**Search among films with (11-20) faces for a given surface energy**

Search among 15 films with (11-20) faces for a surface energy of 1.84 J/m², tolerance 0.03 J/m². Each candidate run separately with PET-OMAD-S+D3(BJ) in UPET 0.3.1. Each candidate already has a calculated mean nearest-neighbour distance. The values are below.

\begin{tabular}{lrrr}
\hline
candidate & crystal structure & film & mean nearest-neighbour distance (Å) \\
\hline
Mg5SeS4(11-20) & R3m & 8.1 Å & 2.390 \\
Al5As2P3(11-20) & R3m & 4.0 Å & 2.323 \\
In5SbAs4(11-20) & R3m & 4.4 Å & 2.617 \\
GaBPN(11-20) & R3m & 6.4 Å & 1.697 \\
Al2GaAs3(11-20) & P3m1 & 6.0 Å & 2.432 \\
ZnTe(11-20) & wurtzite & 4.3 Å & 2.561 \\
In2AsP(11-20) & R3m & 10.6 Å & 2.548 \\
ZnSe(11-20) & wurtzite & 4.0 Å & 2.364 \\
ZnS(11-20) & wurtzite & 7.6 Å & 2.255 \\
Hg5Te2Se2S(11-20) & R3m & 6.6 Å & 2.614 \\
AlGaInP3(11-20) & P3m1 & 8.0 Å & 2.354 \\
Ga3In2P5(11-20) & R3m & 4.0 Å & 2.348 \\
Al4InP5(11-20) & R3m & 3.9 Å & 2.317 \\
MgGeSe3(11-20) & R3c & 9.9 Å & 2.431 \\
ZnCdSe2(11-20) & R3m & 4.1 Å & 2.417 \\
\hline
\end{tabular}

Earlier results on films with (11-20) faces: as the mean nearest-neighbour distance rises, the surface energy mostly falls. A larger mean nearest-neighbour distance usually means a lower surface energy. This guides which candidate to try.

Run 1 is ZnTe(11-20). Its surface energy comes out at 0.50 J/m². Too low a result points to a smaller mean nearest-neighbour distance, and GaBPN(11-20), at 1.697 Å, is calculated next, yielding 1.84 J/m². The crystal we looked for is found. The search ends.